We look for the biaxial strain in the (0001) plane that brings the minimum direct gap of MoSeS (P-3m1) to 1.483 eV, with a tolerance of 0.020 eV. Each run uses LDA in PySCF 2.15.1. Before these calculations, another method, PBE+D3(BJ), relaxed the structures. For this task, you pick your runs from 0, +1.2, +2.4 and +3.6 % and from nothing else.

The first run, at 0 %, gives 1.617 eV.

The first value is too high, and the setting behind it already lies at the edge of the range. The remaining candidates all lie on one side, and +1.2 % comes next. It yields 1.495 eV. This lies within the tolerance, so the search stops.